### Locating the biaxial strain in the (001) plane at which YSc2N3 (I4/mmm) reaches the wanted density

We look for the biaxial strain in the (001) plane that gives YSc2N3 (I4/mmm) a density of 4.67 g/cm³, to within 0.01 g/cm³, using LAK in VASP. The only settings we can calculate are 0, +0.8, +1.6 and +2.4 %.

At 0 % the calculation returns 4.73 g/cm³.

The current value is too high. Because stretching a crystal usually lowers its density, the search continues with +1.6 % and gets 4.62 g/cm³.

The linear estimate from the last two runs points to +0.87 %. We run at +0.8 %, the closest setting we have, and get 4.68 g/cm³.

We stop at +0.8 %, where the value of 4.68 g/cm³ meets the target. The search uses three runs.